Among 9 films with (11-20) faces that contain phosphorus, one is sought whose ionisation energy equals 5.37 eV, to within 0.05 eV. Candidates are calculated one after another with PBEsol, using the unnamed plane-wave code. Earlier calculations provide the mean nearest-neighbour distance of each candidate, as listed in the following table.

<table>
<tr><th>candidate</th><th>crystal structure</th><th>film</th><th>mean nearest-neighbour distance (Å)</th></tr>
<tr><td>Ga5AsP4(11-20)</td><td>R3m</td><td>3.9 Å</td><td>2.299</td></tr>
<tr><td>In5Sb2P3(11-20)</td><td>R3m</td><td>4.3 Å</td><td>2.576</td></tr>
<tr><td>InHgPSe(11-20)</td><td>R3m</td><td>6.3 Å</td><td>2.515</td></tr>
<tr><td>MgZnCdP2(11-20)</td><td>–</td><td>8 Å, Cd at the surface</td><td>2.490</td></tr>
<tr><td>Al2In2P3N(11-20)</td><td>P3m1</td><td>9.6 Å</td><td>2.265</td></tr>
<tr><td>Ga4Sb2AsP(11-20)</td><td>–</td><td>8 Å, P at the surface</td><td>2.449</td></tr>
<tr><td>InBP2(11-20)</td><td>R3m</td><td>3.6 Å</td><td>2.036</td></tr>
<tr><td>CsCd4P3(11-20)</td><td>R-3m</td><td>8.7 Å</td><td>2.672</td></tr>
<tr><td>Ba2Ag2BiP(11-20)</td><td>P-6m2</td><td>9.4 Å</td><td>2.806</td></tr>
</table>

For films with (11-20) faces that contain phosphorus, the ionisation energy has been found in most cases to decrease as the mean nearest-neighbour distance increases, which informs the selection of the next candidate.

The first calculation concerns CsCd4P3(11-20) and yields an ionisation energy of 4.07 eV. Since the value falls short of the target, the search turns to a crystal with a smaller mean nearest-neighbour distance, namely Al2In2P3N(11-20) (2.265 Å). The result is 5.30 eV. Because this value is below the target, the next calculation concerns InBP2(11-20), whose mean nearest-neighbour distance is smaller, at 2.036 Å. It returns 5.40 eV. Accordingly, this is the crystal sought, and no further candidates need to be examined.